Task: find which of 10 crystals that contain yttrium has a bulk modulus of 67.0 GPa, within 7.0 GPa. The bulk modulus is calculated for one candidate at a time, with PBE in Quantum ESPRESSO 7.5. Earlier calculations give the mean nearest-neighbour distance of each candidate:

```
candidate          mean nearest-neighbour distance (Å)
YTl3 (Cu3Au type)                                 3.37
Y2Te2S (P-6m2)                                    2.91
YSc2GaN4 (P4/mmm)                                 2.14
YTi3N4 (Pm-3m)                                    2.22
YScAlN3 (P3m1)                                    2.23
YAl3N4 (Cmmm)                                     2.10
YGa3N4 (Pm-3m)                                    2.25
YAlN2 (P-6m2)                                     2.17
Y3GaN4 (P-43m)                                    2.14
Y4PTe3 (Pm-3m)                                    3.02
```

Earlier results for crystals that contain yttrium show that a larger mean nearest-neighbour distance mostly goes with a lower bulk modulus. This guides the choice.

The first run is on YTl3. It gives 48.1 GPa. The value falls short. A crystal with a smaller mean nearest-neighbour distance should help. Y4PTe3, at 3.02 Å, gives 68.5 GPa. That matches the target of 67.0 GPa. This is the crystal sought.